### Finding a target effective hole mass among crystals of four elements

Calculations with PBE in FLEUR, one candidate at a time, should find which of 10 crystals of four elements has an effective hole mass of 0.318 mₑ within 0.040 mₑ. The crystal structures come from an earlier relaxation with PBEsol.

The table below lists the band gap of every candidate, taken from earlier calculations.

```json
[
  {"candidate": "LuYAl2O6", "structure": "P4/mmm", "band gap (eV)": 3.0},
  {"candidate": "CdSiCS", "structure": "P3m1", "band gap (eV)": 0.7},
  {"candidate": "Al2GaInO6", "structure": "P-3m1", "band gap (eV)": 2.7},
  {"candidate": "AlB2PN2", "structure": "I-4m2", "band gap (eV)": 1.0},
  {"candidate": "AlGaSbP", "structure": "Pmm2", "band gap (eV)": 0.3},
  {"candidate": "Mg2ZnCdO4", "structure": "P3m1", "band gap (eV)": 1.0},
  {"candidate": "YAl2InN4", "structure": "Pmm2", "band gap (eV)": 1.3},
  {"candidate": "ZnPbSeS", "structure": "P3m1", "band gap (eV)": 0.7},
  {"candidate": "K2Ag2TeSe", "structure": "P4mm", "band gap (eV)": 0.6},
  {"candidate": "CaMg2BiAs", "structure": "P3m1", "band gap (eV)": 0.6}
]
```

Among crystals of four elements, a larger band gap mostly goes with a larger effective hole mass, as earlier results show. The search uses this to choose its candidates. The search starts with Mg2ZnCdO4, whose effective hole mass comes out as 1.114 mₑ. The result lies above the target. We therefore turn to AlGaSbP, whose band gap of 0.3 eV is smaller, and obtain 0.160 mₑ. The value falls short, so the search moves to a larger band gap. K2Ag2TeSe, at 0.6 eV, returns 0.322 mₑ. So the search ends here, with the crystal it looks for.